This search looks among 17 crystals of space group Pm for one whose volume per atom equals 13.448 Å³, within 0.700 Å³. Candidates are calculated one after the other with PET-OMat-S in UPET.

For all candidates, the mean atomic mass is available before the search begins. The values are as follows.

```
candidate      mean atomic mass (u)
Na2SbH2Cl                      34.2
Si3GeSnC3                      39.0
ScAl3N4                        22.7
Zn3Hg2TeSe2S2                  94.7
Y2AlBN4                        34.0
ScAl2InN4                      33.7
ZrTiPd2Si4                     58.0
ZnBe2Al2Ni                     32.7
Si3Ge2SnC2                     46.5
Ni2PdIrSi2Ge2                  77.2
Mg3ZnTe2SeS                    63.1
Hg4SeS3                       122.2
Zr2Hf4TiIrSi8                  85.1
Si3C3N8                        16.6
TaNi3Si3Ge                     64.2
MnFe4Co3                       56.9
Ga3In3SbAs2P3                  76.5
```

For crystals of space group Pm, earlier results indicate that the volume per atom is mostly larger where the mean atomic mass is higher. The search uses this to decide which candidate to try.

The first calculation is for ZrTiPd2Si4. Its volume per atom comes out as 15.715 Å³. To bring the value down, the next candidate should have a lower mean atomic mass. The choice is Si3Ge2SnC2, at 46.5 u, which gives 16.243 Å³. With Si3Ge2SnC2, the result moved away from the target instead of toward it. The mean atomic mass is a useful guide but not a complete one, and the search continues. Because the value is too high, the search turns to Na2SbH2Cl, which has a lower mean atomic mass (34.2 u). The calculation gives 23.313 Å³. The calculation for Na2SbH2Cl did not follow the rule of thumb and moved away from the target. This means the mean atomic mass does not account for everything, and further candidates are tried. Since the value is too high, a candidate with a lower mean atomic mass is chosen next. This is Si3C3N8, whose mean atomic mass is 16.6 u, and its result is 8.438 Å³. By a straight line through the two latest results, the target lies near a mean atomic mass of 22.5 u. So next is ScAl3N4, at 22.7 u: 11.551 Å³. The result is below the target. The search therefore moves to a crystal with a higher mean atomic mass, ZnBe2Al2Ni (32.7 u), which gives 13.250 Å³. With this result inside the tolerance, the crystal is identified, and the workflow stops after six runs.